# Worked solution: a target minimum direct gap among crystals that contain potassium

The task is to pick from 12 crystals that contain potassium one whose minimum direct gap is 3.187 eV, to within 0.200 eV. I run GLLB-SC calculations in GPAW for one candidate after another. The structures used here had already been relaxed with PBE.

The mean atomic mass of each candidate is already known and listed below.

```
candidate,structure,mean atomic mass (u)
KPbCO3F,P-6m2,46.5
K2BaSi4,Ima2,46.8
K4ZnP2,R-3m,40.5
KTaSO2,P4/mmm,56.8
K2SnBr6,Fm-3m,75.1
KBrO3,R3m,33.4
KBiS2,R-3m,78.0
KAlO2,Fd-3m,24.5
K2CuBiBr6,Fm-3m,83.0
KCdCO3F,P-6m2,32.9
KF,rock salt,29.0
K5NaSe3,P-62m,50.6
```

In earlier results for crystals that contain potassium, the minimum direct gap is mostly smaller when the mean atomic mass is higher. This tells me which candidate to try.

I begin with KF and get a minimum direct gap of 12.273 eV. The result is above the target. Next I try K2CuBiBr6, whose mean atomic mass is higher (83.0 u), and obtain 2.908 eV. I draw a straight line through the last two results. It meets the target at a mean atomic mass near 81.4 u, so I take KBiS2, with 78.0 u, and get 3.156 eV. This is the crystal I was looking for, found after three runs.